Using LAMMPS with EAM, we calculate the transverse speed of sound of 11 crystals that contain molybdenum, one at a time, until one reaches 3.118 km/s within 0.030 km/s.

The mean atomic mass is already known for each candidate and is listed below.

```
candidate,mean atomic mass (u)
AgMo3 (Fm-3m),98.93
Ta4WMo5 (P4/mmm),138.74
TiMo3 (Pm-3n),83.93
TaW3Mo2 (Amm2),154.06
TaW2Mo (C2/c),161.15
W3Mo5 (Cmm2),128.91
W3Mo4 (C2/m),133.62
W3Mo (Fm-3m),161.87
TiMo4 (Fmmm),86.33
TiMo7 (P2/m),89.94
W4Mo3 (Fmmm),146.17
```

Earlier results for crystals that contain molybdenum show that those with a higher mean atomic mass mostly have a lower transverse speed of sound, which guides our choice among them. The first candidate is TiMo3, with a transverse speed of sound of 3.597 km/s. The value is above the target. The next candidate should have a higher mean atomic mass. W3Mo4 has 133.62 u, and it gives 3.133 km/s. W3Mo4 meets the target with 3.133 km/s, after two runs.